We search 11 crystals that contain gallium for one with a minimum direct gap of 3.22 eV, within 0.10 eV. One candidate at a time is calculated with HSEsol in VASP 6.6.1. All structures had first been relaxed with PBEsol. The properties were then calculated with another method.

The mean atomic mass is known for all candidates and is given below.

```
candidate         mean atomic mass (u)
GaIn3N4 (Cm)                     58.78
AlGa7As6P2 (R3)                  64.16
GaIn3N4 (P-4m2)                  58.78
AlGa3P3N (R3m)                   42.88
Ga5As3P2 (R3m)                   63.53
GaSb (wurtzite)                  95.74
Ga2S3 (R-3c)                     47.13
ScAlGaN3 (P3m1)                  30.61
AlGaO3 (R3c)                     28.94
Y4Sc3GaN8 (P2/m)                 42.02
Ga3AlAs4 (P3m1)                  66.98
```

Earlier results for crystals that contain gallium show that those with a higher mean atomic mass mostly have a smaller minimum direct gap. This rule guides the choice of the next candidate. We start with GaIn3N4 (P-4m2), which gives 0.86 eV. To raise the result, we choose a lower mean atomic mass. The candidate ScAlGaN3 (30.61 u) gives 3.26 eV. The result lies within the tolerance around the target, which makes this crystal the answer to the search.